A crystal with the wanted net spin moment per atom among crystals that contain platinum

We go through 8 crystals that contain platinum one at a time, computing the net spin moment per atom with PBE+D3(BJ) in GPAW 26.7.0, until one lands within 0.003 μB of 0.140 μB.

Below, the table gives each candidate with its volume per atom from earlier calculations.

| candidate | structure | volume per atom (Å³) |
|---|---|---|
| VPtSe3S | P3m1 | 19.253 |
| V2Pt2TeS7 | P3m1 | 17.560 |
| VPtSe3S | Pm | 19.131 |
| HfVPtTe6 | P3m1 | 25.901 |
| VPt2Te6 | C2/m | 24.461 |
| VPt3Se8 | P2/m | 20.005 |
| VPt3Se8 | P-3m1 | 19.970 |
| VPtSe4 | P2/m | 20.009 |

Among crystals that contain platinum, a larger volume per atom mostly goes with a larger net spin moment per atom, according to earlier results. The search uses this to pick candidates.

We begin the search at V2Pt2TeS7, which yields 0.107 μB.

Since the value is too low, we try VPt3Se8 (P-3m1), which has a larger volume per atom (19.970 Å³). Result: 0.139 μB.

This crystal fits 0.140 μB, so the search closes after two runs.